# Adjusting strain along [001] under uniaxial stress to reach a set volume per atom for Cs2Au2I3Cl3 (Fmm2)

This report covers a search for the strain along [001] under uniaxial stress that gives Cs2Au2I3Cl3 (Fmm2) a volume per atom of 39.2 Å³ within 0.1 Å³, based on PBE calculations in Quantum ESPRESSO 7.5. No settings other than -1.2, 0, +1.2 and +2.4 % can be run.

The first run, at −1.2 %, gives 38.9 Å³. The result so far is too low, and stretching a crystal usually gives it more volume. On that basis the search continues with +1.2 %, which returns 39.5 Å³.

By a linear estimate the target lies at about 0.0 %. The nearest setting, 0 %, is run next and gives 39.2 Å³. This is within tolerance of the target, and the search ends.